The aim was to find the biaxial strain in the (111) plane at which the band gap of MgO (rock salt) reached 6.46 eV within 0.03 eV. This was determined from G0W0@PBE calculations in ABINIT 10.8.3. Structural relaxation had been carried out beforehand with PBE, and those structures were used without change. The grid of settings comprised -1.6, -0.8, 0, +0.8 and +1.6 % only.

At 0 %, the initial calculation yielded 6.90 eV. The result exceeded the target. With only one point available, the direction of change was unknown, and a further run at +0.8 % gave 6.68 eV. A linear estimate from the last two runs placed the target near +1.60 %, so the next run was made at +1.6 %, the closest available setting. It gave 6.47 eV. This was within the tolerance, and the search ended.